This entry tracks a search for the biaxial strain in the (0001) plane that brings the volume per atom of KMo3S3 (P6_3/m) to 20.53 Å³, within 0.03 Å³, using PBEsol calculations in GPAW. Calculations are available only at the following settings: -1.5, -1, -0.5 and 0 %.

At −1 %, the starting point, the result is 20.31 Å³. The value so far is too low. Since stretching a crystal usually gives it more volume, the next setting to try is 0 %, which gives 20.69 Å³. From the last two runs, a linear estimate places the target at about −0.42 %. At −0.5 %, the closest available setting, the result is 20.51 Å³. This is within the tolerance of the target, so the search stops here after three runs.